### Selecting one of the crystals of space group P4/mmm by its shear modulus

A shear modulus of 144.93 GPa, within 7.00 GPa, is sought among 15 crystals of space group P4/mmm. Candidates are calculated one after another with revPBE in SIESTA.

Earlier calculations provide the volume per atom of all candidates. They are collected in the table below.

| candidate | volume per atom (Å³) |
|---|---|
| ReWO6 | 13.9 |
| Al2Ir | 17.4 |
| CrWO6 | 13.2 |
| Al2Rh | 17.3 |
| TiWC2 | 10.4 |
| Ba2TiPbO6 | 15.1 |
| NbSF2 | 20.1 |
| TiNbC2 | 10.9 |
| ZrTiC2 | 11.9 |
| Al2Ru | 17.3 |
| Al2Pt | 18.1 |
| ZrHfN2 | 12.1 |
| Al2NiCu | 12.8 |
| TiTaC2 | 10.9 |
| CsHg4As3 | 28.2 |

For crystals of space group P4/mmm, earlier results link a larger volume per atom with a lower shear modulus in most cases. The choice of the next candidate followed this rule.

1. The first calculation, for Al2Rh, gives 62.40 GPa.
2. The result is too low. The next crystal, ZrTiC2, has a smaller volume per atom of 11.9 Å³. It yields 163.63 GPa.
3. A straight line through the two latest results points to a volume per atom near 12.9 Å³. Al2NiCu has a volume per atom of 12.8 Å³, the closest among those left. The result is 60.47 GPa.
4. The value is too low. The search moves to a smaller volume per atom. ZrHfN2, with 12.1 Å³, gives 144.45 GPa.

The crystal meets the condition. The search took four runs.